### Screening films that contain oxygen for a chosen electron affinity

The question is which of 10 films that contain oxygen has an electron affinity of 5.6 eV within 0.2 eV. To answer it, we calculate the electron affinity with PBE in VASP, taking the candidates one by one.

Earlier calculations provide the band gap for each of the candidates, and we collect these values in the table that follows.

| candidate | crystal structure | film | band gap (eV) |
|---|---|---|---|
| LiLaTiO4(100) | P4/nmm | 7.5 Å | 2.960 |
| Mg4CdO5(010) | Immm | 4.4 Å | 2.115 |
| Ge2Sn3O10(001) | – | 8 Å, Ge at the surface | 0.491 |
| SrSnO3(100) | Pnma | 11.6 Å | 1.293 |
| Sr2NiWO6(100) | I4/m | 5.6 Å | 0.637 |
| HfO2(001) | P2_1/c | 10.6 Å | 4.273 |
| LiBiO3(11-20) | R-3c | 8.2 Å | 0.174 |
| AlGaCu2O4(11-20) | P-3m1 | 5.9 Å | 0.977 |
| HfGeO4(10-10) | P6_3mc | 5.2 Å | 1.040 |
| CaPbO2(100) | Pmma | 4.9 Å | 2.096 |

Since earlier results for films that contain oxygen mostly pair a larger band gap with a smaller electron affinity, we can use the band gap to steer the search among these candidates. Beginning with CaPbO2(100), we find an electron affinity of 1.6 eV. To raise the result, a candidate with a smaller band gap is selected: LiBiO3(11-20) (0.174 eV), giving 7.0 eV. If we draw a straight line through the last two results, the target falls at a band gap of roughly 0.672 eV. The closest remaining candidate is Sr2NiWO6(100), at 0.637 eV, which yields 3.6 eV. The straight line through the two most recent results reaches the target at a band gap of about 0.365 eV. Choosing the nearest remaining crystal, Ge2Sn3O10(001) with 0.491 eV, we find 6.9 eV. So the search comes to an end without finding the crystal. If the guiding rule holds, its band gap ought to lie between 0.491 eV and 0.637 eV, and the results gathered so far agree with that, but no candidate we have not yet tried has a band gap in this range. The closest value we obtained was 6.9 eV, for Ge2Sn3O10(001).